## Re (hcp): biaxial strain in the (0001) plane required for a specified volume per atom

This search looks for the biaxial strain in the (0001) plane that brings the volume per atom of Re (hcp) to 14.993 Å³, to within 0.050 Å³, using PBE calculations in SIESTA 5.4.2. Only the settings -2.4, -1.2, 0, +1.2 and +2.4 % are supported for runs.

The initial run is made at -2.4 % and gives 14.480 Å³. It is known that stretching a crystal usually gives it more volume. As the value so far is too low, 0 % is the appropriate next setting. It yields 14.967 Å³. This value is close enough to the target, and the search stops here.